We seek the biaxial strain in the (100) plane at which ScAlSi2O7 (C2) has a strain normal to the plane of 0.6 %, within 0.1 %. The answer comes from PBE calculations in VASP. Only the settings -1.5, -0.75, +0.75 and +1.5 % are available for runs.

A first run at -1.5 % gives 1.3 %.
A value that is too high calls for a change of setting. Since a crystal that is stretched in a plane usually gets thinner across it, the change went toward -0.75 %. This gave 0.6 %.
The value falls within the tolerance. The search took two runs in all.